Finding the biaxial strain in the (001) plane that gives Ga3Fe3N4Cl4 (Imm2) a chosen mean nearest-neighbour distance

For Ga3Fe3N4Cl4 (Imm2), I searched for the biaxial strain in the (001) plane that gives a mean nearest-neighbour distance of 2.083 Å within 0.001 Å, using calculations with MACE-MPA-0 in MACE. My calculations are limited to the settings 0, +0.8, +1.6 and +2.4 %.

At +2.4 %, where I began, the value came out as 2.087 Å.

Because stretching a crystal usually moves its atoms apart, and my value was too high, I tried +1.6 % next and obtained 2.083 Å.

That is close enough to the target of 2.083 Å, and the search ended after two runs.